# The biaxial strain in the (001) plane at which KNbO3 (P4mm) reaches a target minimum direct gap

We sought the biaxial strain in the (001) plane at which the minimum direct gap of KNbO3 (P4mm) reaches 2.21 eV, within 0.01 eV, using LDA calculations in FLEUR. The calculations are limited to 0, +0.75, +1.5 and +2.25 %.

The first run, at 0 %, gave 2.39 eV.

Starting at the limit of the range, the first run gave too high a value. The remaining settings all lie on one side of it. Of these, +1.5 % comes next. Its run gives 2.21 eV.

This meets the tolerance. In total, the search required two runs.